We want the band gap of VCu3S4 (P-43m) at 0.943 eV, within 0.010 eV, and need the share of S replaced by Se that gets us there. Method: PBE, program: Quantum ESPRESSO 7.5. The available settings are limited to 0, 25, 50, 75 and 100 %, and the answer must be sought among these.

We started at 0 % and got 1.019 eV. Since the first run already used an extreme setting and its value was too high, the search can only move one way. 50 % is next and gives 0.862 eV. The linear estimate says about 24 %. We ran the nearest available setting, 25 %, and got 0.941 eV. That is within the tolerance, so the search stops here after three runs.